**Finding the share of Sc replaced by Al that gives Sc3InN4 (R-3m) a chosen density**

The goal here is to find the share of Sc replaced by Al at which Sc3InN4 (R-3m) has a density of 5.405 g/cm³, within 0.006 g/cm³. We answer this with MACE-MPA-0, using MACE. The set of allowed settings is limited to 0, 33.3, 66.7, 83.3 and 100 %.

The search begins with a run at 66.7 %, which gives 5.390 g/cm³.

The value is below the target. With only one run, the direction is not yet known, so we try 83.3 % next, which gives 5.404 g/cm³. With this result close enough to 5.405 g/cm³, the search ends after two runs.